Aim: find which of 13 crystals that contain tantalum has a longitudinal speed of sound of 4.921 km/s, within 0.090 km/s. The longitudinal speed of sound is calculated with PBEsol in the unnamed plane-wave code, one candidate at a time. The volume per atom of every candidate is known from earlier calculations:

| candidate | structure | volume per atom (Å³) |
|---|---|---|
| TiTaNbC3 | Imm2 | 10.64 |
| Ta2V2Si4As3P | I4mm | 14.67 |
| TaW2MoC4 | Pmm2 | 10.49 |
| TaMoCS | P3m1 | 12.58 |
| LiTa2AgO6 | R3 | 11.41 |
| Ta2RuW | P4/mmm | 16.01 |
| Ta5Nb3N8 | Amm2 | 10.44 |
| TiTa2NbGe4 | I-4m2 | 17.38 |
| ScTaRu2 | Heusler | 15.54 |
| TiTaCo6 | P-6m2 | 11.31 |
| Ti3TaCu2 | P4/mmm | 14.96 |
| TaCrN | P4/nmm | 10.87 |
| La2TaN3O | Immm | 14.58 |

For crystals that contain tantalum, earlier results link volume per atom and longitudinal speed of sound. A larger volume per atom mostly comes with a lower longitudinal speed of sound. The choice below follows this. First candidate: TaCrN. Its longitudinal speed of sound comes out at 6.754 km/s. Too high. So the next candidate has a larger volume per atom. This is ScTaRu2, at 15.54 Å³. Result: 5.685 km/s. Above the target. Next candidate: TiTa2NbGe4, with a larger volume per atom of 17.38 Å³. Result: 4.950 km/s. The result is within the tolerance. This crystal is the answer. The search took three runs.